Search over share of Sb replaced by Bi for a set mean nearest-neighbour distance of B4SbAsP2 (Pmm2)

The question is which share of Sb replaced by Bi brings the mean nearest-neighbour distance of B4SbAsP2 (Pmm2) to 2.043 Å, within 0.001 Å. Calculations with r2SCAN in GPAW 26.7.0 answer it. The set of possible settings is limited to 0, 33.3, 66.7 and 100 %.

At 0 %, the first result is 2.032 Å.

The first setting lay at the edge of the range. The resulting value was too low. The search could only continue in one direction. It continued with 33.3 %. The value there is 2.035 Å.

The last step went the right way, but not far enough. The next run goes further, to 66.7 %. It gives 2.040 Å.

The linear estimate from the last two runs is about 87 %. The closest setting on offer is 100 %. The result is 2.045 Å.

No setting meets the target. The neighbouring settings 66.7 % and 100 % bracket 2.043 Å. Neither result is within the tolerance. The closer one is 100 %, at 2.045 Å. A straight line between the two reaches 2.043 Å at about 87 %.